Goal of this workflow: a band gap of 2.08 eV (within 0.02 eV) for TiO2 (I4_1/amd), reached by adjusting the biaxial strain in the (001) plane. Each run is a PBEsol+D3(BJ) calculation in the unnamed code. You can choose from -2, -1, 0, +1 and +2 %. Other settings cannot be run.

Running at -2 % first, we obtain 2.32 eV.

With the first run at the end of the range already too high, every remaining candidate lies on one side. The workflow picks 0 % and obtains 2.08 eV.

This meets the target within the tolerance. The search took two runs in total.